Setting the band gap of ZrTiO4 (Pmn2_1) by varying the biaxial strain in the (010) plane

The target is a band gap of 3.330 eV for ZrTiO4 (Pmn2_1), with a tolerance of 0.010 eV. The setting to be varied is the biaxial strain in the (010) plane. All runs use PBEsol in VASP. Runs are possible at -1.6, -0.8, 0, +0.8 and +1.6 %, and at no other setting.

A first calculation at +1.6 % yields 3.258 eV. The value from the first run is too low. That run used the outermost setting, so nothing lies further in that direction. We therefore turn to +0.8 %, and obtain 3.283 eV. A linear estimate from the last two results points to about -0.70 %. We take the closest setting, -0.8 %, and obtain 3.336 eV. This lies within the tolerance of the target, so the search ends.